**The biaxial strain in the (001) plane required for a chosen band gap in Ba2ZrTiO6 (Pmm2)**

The problem is to find the biaxial strain in the (001) plane at which the band gap of Ba2ZrTiO6 (Pmm2) reaches 2.337 eV, within 0.005 eV. Calculations with PBE in VASP are used to answer it. Runs may be carried out at -2.25, -1.5, -0.75 and 0 %, and at no other settings.

A first calculation at 0 % gives a value of 2.306 eV. The first run was placed at one end of the range of settings, and its result came out too low. Only settings on one side are left to try, so the search moves to −1.5 %, which gives 2.372 eV. Drawing a straight line through the two most recent points, we expect the target at roughly −0.70 %. The closest setting we can use is −0.75 %. It gives 2.337 eV. This agrees with the target within the tolerance, and the search concludes.